I wanted to find the share of Sr replaced by Pb at which the formation energy of BaSr3HF7 (Amm2) reaches -2.901 eV/atom, within 0.080 eV/atom, using PBEsol calculations in GPAW. I can only run calculations at the following settings: 0, 33.3, 66.7 and 100 %.

Starting point: 100 %, result -2.323 eV/atom. Because the first result was too high at the extreme setting, only one side of the range is left to search. I took 66.7 % next and obtained -2.725 eV/atom.

That moved toward the target but fell short. Going further, to 0 %, gave -3.485 eV/atom. I chose 33.3 %, which lies between 0 % and 66.7 %, because the target falls between their results. It gave -3.110 eV/atom. This search stops without a setting that meets the tolerance. The target of -2.901 eV/atom falls between the results of the adjacent settings 33.3 % and 66.7 %, and neither is close enough. The best available is 66.7 %, which gave -2.725 eV/atom. A linear estimate between them places the target at about 51 %.